**Picking a crystal from crystals of four elements by its formation energy**

Goal: find which of 11 crystals of four elements comes to a formation energy of -0.4337 eV/atom, within 0.0800 eV/atom. I ran PBE in VASP 6.6.1, one candidate after another. For each candidate, the mean nearest-neighbour distance from earlier calculations is as follows.

```
candidate    structure  mean nearest-neighbour distance (Å)
Zn2CdHgS4           Cm                                2.414
TiNbCN             R3m                                2.165
Al3CuPtIr         P4mm                                2.617
HfTi2WC4          C2/m                                2.182
HfCo2MoSi2      Pmc2_1                                2.393
HfWMo2N4          P2/m                                2.193
Cr4InCuS8        F-43m                                2.396
Al2Ga2Sb3As         Cm                                2.597
MgSi2SnO7           C2                                1.717
Zr2HfSiO8         Pmm2                                1.990
NbPb2SbO6         Amm2                                2.007
```

For crystals of four elements, earlier results point to a pattern: a larger mean nearest-neighbour distance usually comes with a higher formation energy. That is what I went by here.

First candidate: HfCo2MoSi2, with -0.7034 eV/atom. To bring the value up I chose Zn2CdHgS4, with a larger mean nearest-neighbour distance (2.414 Å). It gives -0.5543 eV/atom. Since the result is below the target, I picked Al2Ga2Sb3As, with a larger mean nearest-neighbour distance of 2.597 Å. Its result is -0.2055 eV/atom. After three runs, the search ends without a match. Going by the results so far and the rule I used to pick candidates, the crystal I am after should have a mean nearest-neighbour distance between 2.414 Å and 2.597 Å, but none of the untried candidates falls in that range. The closest I got was Zn2CdHgS4, at -0.5543 eV/atom.